We determine the pressure for which the density of Co4Si3Ge (R3) comes to 7.922 g/cm³, within 0.020 g/cm³, by a sequence of calculations with PET-OMAD-S+D3(BJ) in UPET. At settings other than 0, 3, 6 and 12 GPa, no runs could be done.

Starting at 0 GPa, one obtains 7.727 g/cm³.

It is known that pressure raises the density. With the current value too low, the search therefore moves to 6 GPa, where the result is 7.916 g/cm³. Since this value satisfies the tolerance, the search terminates after two runs.